# Picking out one of the crystals of three elements by its band gap

Which of these 12 crystals of three elements has a band gap of 2.38 eV, within 0.20 eV? I calculated the band gap one candidate at a time with HSE06@PBE in GPAW. The crystal structures were relaxed with PBE beforehand.

Each candidate's mean atomic mass is already available. The list:

| candidate | mean atomic mass (u) |
|---|---|
| Ga2HgTe4 (I-4) | 121 |
| AlGaS3 (R-3) | 39 |
| SrZrO3 (Pnma) | 45 |
| Cd3Se2S (I-4m2) | 88 |
| CsAgF2 (R-3m) | 70 |
| LiBiTe2 (R3m) | 118 |
| SiGeO4 (P6_3mc) | 27 |
| Zn3Cd5S8 (Cm) | 63 |
| ZrHfS4 (P4/nbm) | 66 |
| MgZnSe2 (R3m) | 62 |
| InAlN2 (Pm) | 42 |
| AlB4As5 (Imm2) | 44 |

Among crystals of three elements, a higher mean atomic mass has mostly gone with a smaller band gap in earlier results, so the search uses that as a guide. Starting with ZrHfS4, the calculated band gap is 1.84 eV. The result is below the target, so the next candidate should have a lower mean atomic mass. MgZnSe2 has 62 u and comes out at 2.47 eV. That is the one. Finished after two runs.